MACE-MPA-0 calculations in MACE are used to find the pressure at which Ba2NbBiO6 (P4/mmm) has a lattice parameter a of 4.2580 Å, to within 0.0060 Å. Only the settings 0, 2.5, 5, 7.5 and 10 GPa are open for runs.

First run at 0 GPa: 4.3466 Å. The last result is too high, and pressure usually shortens the lattice parameters. The next run therefore uses 2.5 GPa and gives 4.3137 Å. On a straight line through the last two runs, the target falls at about 6.7 GPa. The run at 7.5 GPa, closest to that, gives 4.2561 Å. This meets the target within the tolerance, and no further runs are needed.